I searched 11 crystals of three elements for a maximum zone-centre phonon frequency without LO shift of 311 cm⁻¹, with a tolerance of 20 cm⁻¹, calculating one candidate at a time with PBE in GPAW 26.7.0. Earlier calculations give the volume per atom of each candidate, listed in the table below.

```json
[
  {"candidate": "GaAuSi", "structure": "half-Heusler", "volume per atom (Å³)": 19.1},
  {"candidate": "Pb4Se3S", "structure": "Pm-3m", "volume per atom (Å³)": 29.3},
  {"candidate": "GaAlAs2", "structure": "P-4m2", "volume per atom (Å³)": 23.8},
  {"candidate": "NaInS", "structure": "P4/mmm", "volume per atom (Å³)": 27.8},
  {"candidate": "MgZnSe2", "structure": "P6_3mc", "volume per atom (Å³)": 25.2},
  {"candidate": "In2SeS2", "structure": "C2", "volume per atom (Å³)": 24.1},
  {"candidate": "Zn2TeSe", "structure": "P-4m2", "volume per atom (Å³)": 26.4},
  {"candidate": "AlIn3N4", "structure": "Cmmm", "volume per atom (Å³)": 11.9},
  {"candidate": "Ga2CS", "structure": "R3m", "volume per atom (Å³)": 16.9},
  {"candidate": "NiSi3P4", "structure": "I-42m", "volume per atom (Å³)": 17.8},
  {"candidate": "AlGaAu", "structure": "half-Heusler", "volume per atom (Å³)": 19.1}
]
```

In earlier results for crystals of three elements, the ones with a larger volume per atom mostly had a lower maximum zone-centre phonon frequency without LO shift, which is what I used here.

1. I started with Ga2CS, which gives 618 cm⁻¹.
2. This is too high, so a crystal with a larger volume per atom is next: Zn2TeSe, with 26.4 Å³. It gives 183 cm⁻¹.
3. The straight line through the last two points hits the target around a volume per atom of 23.6 Å³. GaAlAs2 is closest among the rest, with 23.8 Å³, and gives 358 cm⁻¹.
4. A straight line through the last two results puts the target at a volume per atom of about 24.5 Å³. Of the candidates left, In2SeS2 comes nearest with 24.1 Å³, and it gives 303 cm⁻¹.

This is the one, and the search ends here.